Screening crystals of space group I4mm for a target maximum zone-centre phonon frequency without LO shift

Target: a maximum zone-centre phonon frequency without LO shift of 209.54 cm⁻¹, within 20.00 cm⁻¹. Candidates: 13 crystals of space group I4mm. Method: PBEsol in VASP 6.6.1, one candidate at a time.

The table lists the volume per atom of each candidate from earlier calculations.

<table>
<tr><th>candidate</th><th>volume per atom (Å³)</th></tr>
<tr><td>Pb5Te2SeS2</td><td>29.786</td></tr>
<tr><td>LaLuMgO4</td><td>12.291</td></tr>
<tr><td>Al2NiAgRu</td><td>13.425</td></tr>
<tr><td>SrLaAlO4</td><td>12.509</td></tr>
<tr><td>LaAlPbO4</td><td>12.771</td></tr>
<tr><td>YScGaN3</td><td>12.038</td></tr>
<tr><td>BaTi2PbO6</td><td>12.691</td></tr>
<tr><td>SrLaInO4</td><td>15.130</td></tr>
<tr><td>YScAlN3</td><td>11.662</td></tr>
<tr><td>LiLaSi3</td><td>18.135</td></tr>
<tr><td>BaSrTiO4</td><td>14.347</td></tr>
<tr><td>SrLaGaO4</td><td>13.161</td></tr>
<tr><td>LuYMgO4</td><td>11.489</td></tr>
</table>

The search relies on a rule for crystals of space group I4mm. From earlier results, those with a larger volume per atom mostly show a lower maximum zone-centre phonon frequency without LO shift. The first candidate is BaTi2PbO6. Its maximum zone-centre phonon frequency without LO shift comes out as 785.93 cm⁻¹. Too high. We pick a candidate with a larger volume per atom, Pb5Te2SeS2 (29.786 Å³). The result is 214.29 cm⁻¹. This is the one that was looked for. The search stops after two runs.